We sought the biaxial strain in the (001) plane at which the in-plane stress of Al2SbAs (P-4m2) reaches 1.8 GPa, within 0.2 GPa. The in-plane stress was calculated with PBE in VASP. Only -2, -1, +1 and +2 % are available as settings for the runs.

At -1 %, the result is -0.9 GPa.

The current result is too low. Because more stretching needs more tensile stress, the search moved to +2 %, which gave 1.7 GPa.

The target was 1.8 GPa, and this result is within the tolerance. The search ended after two runs.